The maximum atomic spin moment of Ta4CoRuMo2 (R-3m) depends on the biaxial strain in the (0001) plane. The setting at which it reaches 0.95 μB, within 0.01 μB, is located here by calculations with PBE in SIESTA. Structural relaxation preceded these calculations and was carried out with PBEsol. Only the settings -2, -1, 0, +1 and +2 % are accessible to calculation.

The first run, at 0 %, gives 1.01 μB. As the result is too high and its dependence on the setting is not yet known, a second run is carried out at +2 %. The value obtained is 1.03 μB.

As the previous change moved the result away from the target, the search turns to the other side, to -1 %. The value there is 0.98 μB. Drawing a straight line through the two most recent results, one expects the target at roughly -2.8 %. At -2 %, the nearest setting to this, the value is 0.95 μB. The deviation from the target is within the tolerance, and the search ends here.